**Finding the biaxial strain in the (100) plane that gives Ni2B (I4/mcm) the right density**

The aim here is to find the biaxial strain in the (100) plane at which the density of Ni2B (I4/mcm) reaches 8.233 g/cm³, within 0.020 g/cm³. Calculations with PBE in Quantum ESPRESSO provide the answer. Because runs can only be performed at -2, -1, 0, +1 and +2 %, the question comes down to choosing among these settings.

At 0 %, the opening run comes out at 8.062 g/cm³. So far the result is too low. Physics offers a guide here: stretching a crystal usually lowers its density. Following that hint, the next run uses -2 % and yields 8.229 g/cm³. With that, the target of 8.233 g/cm³ is met within the tolerance, and two runs turned out to be enough.